The target is a maximum gap near the Fermi level of 4.505 eV, with a tolerance of 0.200 eV. There are 15 point defects in crystals that contain silicon to choose from. Each maximum gap near the Fermi level comes from a PBEsol calculation in the unnamed code.

The following values of the distance to the site's neighbours were calculated earlier. There is one per candidate.

```
candidate   crystal structure                      defect  mean distance to neighbours (Å)
Mg2Si2AsP3                 C2                     16.7% S                             2.44
Th2SiGeO8               I-4m2  Al-doped, cell of 48 atoms                             1.77
Ba3SiO5                I4/mcm  Se-doped, cell of 36 atoms                             2.22
Si3GeO8                  Immm  Bi-doped, cell of 48 atoms                             2.10
ZrSiO4                 I4_1/a                     3.12% N                             1.73
MgSiP2                  I-42d  In-doped, cell of 40 atoms                             2.57
CdCu2SiTe4              I-42m  Se-doped, cell of 32 atoms                             2.47
CaLi2SiO4               I-42m  Ge-doped, cell of 32 atoms                             1.76
Si3Ge3N8                  P-6  Sb-doped, cell of 28 atoms                             2.04
BaSi2                    Pnma  Fe-doped, cell of 48 atoms                             2.38
ZnCu2SiTe4              I-42m  Ag-doped, cell of 32 atoms                             2.70
SiN2                     Pa-3  Sn-doped, cell of 48 atoms                             2.08
SiGe                       Cm                       4% Bi                             2.68
SiGeO4                 C222_1   N-doped, cell of 24 atoms                             1.77
Mg2SiO4                spinel  Sb-doped, cell of 56 atoms                             2.31
```

Candidates are chosen with one trend in mind. In earlier results for point defects in crystals that contain silicon, those with a larger distance to the site's neighbours mostly show a smaller maximum gap near the Fermi level.

1. The first candidate is Ge-doped CaLi2SiO4. Its maximum gap near the Fermi level comes out as 4.923 eV.
2. The result is above the target. The next candidate should have a larger distance to the site's neighbours. That is Al-doped Th2SiGeO8, at 1.77 Å, which gives 4.399 eV.

This matches the target of 4.505 eV within the tolerance. The search ends with this crystal.